Among 13 crystals that contain silicon, which one reaches a band gap of 1.6 eV, to within 0.1 eV? Candidates are calculated one by one with GFN1-xTB in tblite 0.8.0.

The following table gives the known mean atomic mass for every candidate.

| candidate | structure | mean atomic mass (u) |
|---|---|---|
| Si4Ge3Sn | Cm | 56.12 |
| Si2Ge9Sn | Cm | 69.05 |
| Si2CN4 | P2_1/m | 17.74 |
| Si3Ge | Pm | 39.22 |
| Si2C3 | R-3m | 18.44 |
| TiSi4GeN8 | F-43m | 24.64 |
| Si3Ge3PbC | R3m | 65.17 |
| TiSi4C5 | Imm2 | 22.03 |
| Si3Ge3SnC | R3m | 54.11 |
| SiGe | P6_3mc | 50.36 |
| Si6SnC | R3m | 37.40 |
| Si9Sn | I-4 | 37.15 |
| SiC5 | P3m1 | 14.69 |

The choice is guided by earlier results for crystals that contain silicon. In these, crystals with a higher mean atomic mass mostly have a smaller band gap.

I start with Si3Ge3SnC, which gives 0.0 eV. The result is below the target. I turn to a crystal with a lower mean atomic mass, TiSi4GeN8 (24.64 u), which gives 1.6 eV. This is the crystal that was looked for, so the search ends here.